Runs with PBEsol in VASP 6.6.1 are to find the biaxial strain in the (001) plane at which the density of GaInSbAs (Pmm2) is 5.75 g/cm³, within 0.02 g/cm³. Settings other than -3, -1.5, 0, +1.5 and +3 % cannot be run.

Start at 0 %, giving 5.57 g/cm³. Value too low. Because stretching a crystal usually lowers its density, the search moves to -1.5 %. Result: 5.66 g/cm³. A straight line through the last two results points to about -3.0 %. -3 % is the nearest setting and gives 5.75 g/cm³. This lies within tolerance. No further runs are needed.